Searching for a wanted maximum zone-centre phonon frequency without LO shift across crystals of three elements

Our goal is a crystal with a maximum zone-centre phonon frequency without LO shift of 487.5 cm⁻¹, within 20.0 cm⁻¹, chosen from 16 crystals of three elements. The calculations use SG4 in VASP, and we run them for one candidate at a time.

For each candidate, the mean atomic mass is already available. The table below lists it.

| candidate | structure | mean atomic mass (u) |
|---|---|---|
| SrSiO3 | cubic perovskite | 32.74 |
| Hg3PbTe4 | P-43m | 164.92 |
| Sc2GaCu | P4/mmm | 55.80 |
| HfCdN2 | I4_1/amd | 79.73 |
| ZnHg3Te4 | P-43m | 147.19 |
| Sc2ZnGa | P4/mmm | 56.25 |
| Al2SbAs | R3m | 62.66 |
| Ba2MgO3 | P-3m1 | 57.83 |
| BaSrTe2 | R-3m | 120.04 |
| Ga3InP4 | P-43m | 55.99 |
| TaNbW2 | Pmmm | 160.38 |
| Ga2In5Sb7 | R3m | 111.85 |
| BiSbSe3 | C2/m | 113.53 |
| BaZrO3 | cubic perovskite | 55.31 |
| ScCuSe2 | I-42d | 66.61 |
| Ba2Cu2O3 | C2/m | 64.25 |

Among crystals of three elements, a higher mean atomic mass mostly goes together with a lower maximum zone-centre phonon frequency without LO shift, as earlier results show. This gives us a useful hint for choosing the next candidate.

The first candidate is Ga3InP4. Its maximum zone-centre phonon frequency without LO shift comes out as 357.2 cm⁻¹.

Since the value is too low, a crystal with a lower mean atomic mass is chosen next. This is SrSiO3, with 32.74 u, and it gives 621.9 cm⁻¹.

A linear estimate from the last two results suggests a mean atomic mass of about 44.55 u. Among the crystals still left, BaZrO3 is nearest, at 55.31 u. Its result is 505.1 cm⁻¹.

We can stop here: this crystal meets the target of 487.5 cm⁻¹.